# Finding the pressure at which Al2NiCuRu2 (P4mm) reaches a target lattice parameter a

The question is at which pressure the lattice parameter a of Al2NiCuRu2 (P4mm) reaches 2.914 Å, within 0.004 Å. This can be answered with calculations using WC in SIESTA. Of all the settings one might want, only 0, 5, 10 and 20 GPa can actually be computed.

I started at 0 GPa, which gives 2.961 Å.

The value so far is too high. Since pressure usually shortens the lattice parameters, the next setting to try is 5 GPa, which gives 2.939 Å.

Fitting a straight line to the last two runs gives roughly 10.7 GPa. Taking the nearest available setting, 10 GPa, the result is 2.916 Å.

This is within tolerance. The answer is 10 GPa, with 2.916 Å against the target of 2.914 Å, found in three runs.

The full list of runs, in the order they were carried out, is below.

\begin{tabular}{lr}
\hline
pressure (GPa) & a (Å) \\
\hline
0 & 2.961 \\
5 & 2.939 \\
10 & 2.916 \\
\hline
\end{tabular}